**The minimum direct gap of ZrHfGe2O8 (I-4) as a function of biaxial strain in the (001) plane**

For ZrHfGe2O8 (I-4), the minimum direct gap depends on the biaxial strain in the (001) plane. We look for the setting that gives 4.68 eV, within 0.03 eV, using LAK in VASP. The crystal structures were relaxed beforehand with PBE, a different method from the one used for these values. Not every setting can be computed. The runs are limited to 0, +1, +2 and +3 %.

We start at 0 %. The result is 4.88 eV.

The first setting tried was the outermost one available. The value it produced was too high. Only one direction is left open. The next run uses +1 % and returns 4.70 eV.

We are now within the tolerance, and the search is complete.